## A target density among crystals of space group P4_32_12

We seek a crystal among 8 crystals of space group P4_32_12 with a density of 6.0 g/cm³, within 0.1 g/cm³. The density is computed for one candidate at a time. The calculations use PET-OMat-S in UPET.

We already know the mean atomic mass of every candidate. The table lists these values.

| candidate | mean atomic mass (u) |
|---|---|
| SiO2 | 20.0 |
| Cu2S | 53.1 |
| Ge | 72.6 |
| HgP2 | 87.5 |
| ZnP2 | 42.4 |
| TeO2 | 53.2 |
| CdP2 | 58.1 |
| C | 12.0 |

The choice rests on earlier results for crystals of space group P4_32_12. There, a higher mean atomic mass mostly comes with a higher density.

The first candidate is CdP2. Its density comes out as 4.0 g/cm³. The value is too low. We choose HgP2, whose mean atomic mass is higher, at 87.5 u. It returns 6.1 g/cm³. The result meets 6.0 g/cm³. So this crystal is the answer.